A crystal with a set formation energy, chosen from crystals that contain niobium

Among 16 crystals that contain niobium, the aim is to find a crystal with a formation energy of -2.092 eV/atom, within 0.100 eV/atom. The calculations use PBEsol in VASP and treat one candidate at a time. For each candidate, the mean nearest-neighbour distance is already known from earlier calculations and is given below.

```
candidate   structure  mean nearest-neighbour distance (Å)
Nb3Pd4WSi4         Pm                                 2.48
TaNbW2          F-43m                                 2.78
Ti4NbC2N3         R3m                                 2.12
Nb3Ge           Pm-3n                                 2.63
Zr3Nb2O10        C2/m                                 2.15
TaNbP2             Pc                                 2.51
Ta3NbN4          C2/c                                 2.19
Nb6AlPt          Pm-3                                 2.62
NbCu3Se2S2       Cmm2                                 2.34
NbIr6W          P-6m2                                 2.71
HfTa6NbC4          Cm                                 2.18
NbMo2           P-3m1                                 2.74
ZrNb3O8          Pmm2                                 1.93
Hf5NbC2N4       P-3m1                                 2.24
NbCu             R-3m                                 2.72
LiNbO2          P-3m1                                 2.04
```

Among crystals that contain niobium, a larger mean nearest-neighbour distance has mostly gone with a higher formation energy in earlier results, and the search uses this as a guide.

The first candidate is NbIr6W, and its formation energy comes out as -0.512 eV/atom. With the value too high, a candidate with a smaller mean nearest-neighbour distance follows. Ta3NbN4, whose mean nearest-neighbour distance is 2.19 Å, gives -1.298 eV/atom. The result lies above the target. The next candidate therefore has a smaller mean nearest-neighbour distance: ZrNb3O8, at 1.93 Å, which gives -2.705 eV/atom. The last two results, joined by a straight line, point to a mean nearest-neighbour distance of about 2.04 Å. Running LiNbO2 (2.04 Å), the nearest remaining, gives -2.027 eV/atom. This matches the target of -2.092 eV/atom, so the search stops with this crystal.